**Which of the crystals that contain strontium has the required formation energy**

This search covers 11 crystals that contain strontium. The goal is a formation energy of −0.631 eV/atom within 0.100 eV/atom, and candidates are calculated one after another using SevenNet-0 in SevenNet 0.13.0.

We already have the mean atomic mass for all candidates, as listed here.

\begin{tabular}{lrr}
\hline
candidate & structure & mean atomic mass (u) \\
\hline
Sr2BrN & R-3m & 67 \\
Ba4SrO5 & I4/mmm & 72 \\
Sr2RuSnO6 & P4/mbm & 49 \\
SrCaFe2Bi4 & P4mm & 134 \\
SrCaNF & R3m & 40 \\
Sr3CaSi8 & R32 & 44 \\
Sr2Mn2ZnSn3 & I4mm & 88 \\
Ba3SrTa2O9 & P-3m1 & 67 \\
Sr2TaBiO6 & Pmm2 & 66 \\
SrZrAl2O6 & Imm2 & 33 \\
SrCaPd8Sn4 & I422 & 104 \\
\hline
\end{tabular}

Earlier results for crystals that contain strontium show that those with a higher mean atomic mass mostly have a higher formation energy. We use this to guide the choice of the next candidate. Starting with SrZrAl2O6, we obtain −3.055 eV/atom. The result falls short, so we pick SrCaPd8Sn4, with a higher mean atomic mass of 104 u. Its result is −0.693 eV/atom. This crystal meets the target of −0.631 eV/atom within the tolerance, so it is the one we were looking for, found after two runs.